Sought: a crystal among 11 films with (010) faces with a surface energy of 1.51 J/m², to within 0.05 J/m². Calculations use r2SCAN in VASP, one candidate after another.

The following values of mean nearest-neighbour distance for the candidates come from earlier calculations.

```
candidate       crystal structure    film  mean nearest-neighbour distance (Å)
PdIrGe2(010)               Pmc2_1  12.4 Å                                2.461
MgPbS2(010)                  Pmmn  14.2 Å                                2.655
Ca2PbO4(010)                 Pbam   4.9 Å                                2.181
YScO3(010)                 P2_1/m   7.5 Å                                2.069
Ag2PdO2(010)                 Immm  11.4 Å                                2.138
CN(010)                      Pnnm   7.9 Å                                1.407
ZnCdO2(010)                    Cm   5.1 Å                                1.971
SnSiO4(010)                  Cmmm   9.7 Å                                1.844
ZnCdHgTe3(010)               Imm2   9.0 Å                                2.706
NiPtSiGe(010)              P2_1/m   3.5 Å                                2.272
Tl3AsSe2S(010)                 Cm  14.4 Å                                2.630
```

The choice rests on earlier results for films with (010) faces, in which a larger mean nearest-neighbour distance mostly comes with a lower surface energy. First up is Ca2PbO4(010), with a result of 1.28 J/m². Since the value is too low, YScO3(010) follows, with its smaller mean nearest-neighbour distance of 2.069 Å. The result is 1.28 J/m². That is too low, so a crystal with a smaller mean nearest-neighbour distance comes next: ZnCdO2(010), with 1.971 Å. It gives 1.00 J/m². Contrary to the rule of thumb, ZnCdO2(010) lands further from the target. Mean nearest-neighbour distance alone does not decide the outcome, and the search continues. Since the value is too low, SnSiO4(010) follows, with its smaller mean nearest-neighbour distance of 1.844 Å. The result is 1.53 J/m². This crystal meets the target within the tolerance, which ends the search.